Which of 14 crystals of space group Pmm2 has a band gap of 7.209 eV, within 0.200 eV? We calculate the band gap for one candidate at a time, using GLLB-SC in GPAW. The atomic positions and cell shapes had already been relaxed with r2SCAN. The present calculations start from those structures. Each candidate comes with a known mean atomic mass, as listed here.

\begin{tabular}{lr}
\hline
candidate & mean atomic mass (u) \\
\hline
TaNbO5 & 50.55 \\
MgCdHg2S4 & 83.27 \\
MgCdHg2Se4 & 106.72 \\
Ba3ZrTi2O9 & 49.53 \\
Zn3CdTeSe2S & 78.27 \\
MgCdHg2Te4 & 131.04 \\
Al3InAs2P2 & 50.94 \\
BeCdSeS & 58.11 \\
MgCdSeS & 61.94 \\
ZrTi2Pb3O9 & 63.50 \\
HfSnPb2O6 & 80.76 \\
Zr3HfO8 & 48.35 \\
AlIn3As2P2 & 72.90 \\
Zn2Cd2TeSe2S & 84.15 \\
\hline
\end{tabular}

We can make use of earlier results for crystals of space group Pmm2. In those, the mean atomic mass and the band gap mostly move in opposite directions, so a higher mean atomic mass points to a smaller band gap. First in line is MgCdHg2Se4. The calculated band gap is 0.893 eV. Too low. To bring the value up, we move to a lower mean atomic mass. The next candidate is Zr3HfO8 with 48.35 u, and it gives 7.275 eV. This is within the tolerance of the target, so this crystal is the one we were looking for.